This study seeks the biaxial strain in the (10-10) plane that brings the mean nearest-neighbour distance of Ta2V3CN4 (P3m1) to 2.102 Å, within 0.002 Å, by means of PET-OMat-S calculations with UPET 0.3.1. The available runs are restricted to settings of -2.4, -1.2, 0, +1.2 and +2.4 %.

The search starts at 0 % and returns 2.119 Å. The value obtained so far is too high. Since stretching a crystal usually moves its atoms apart, the next run used −2.4 %, which gave 2.084 Å. A straight line through the last two runs reaches the target at approximately −1.2 %. The nearest available setting, −1.2 %, gives 2.101 Å. This falls within the tolerance, and the search is accordingly concluded.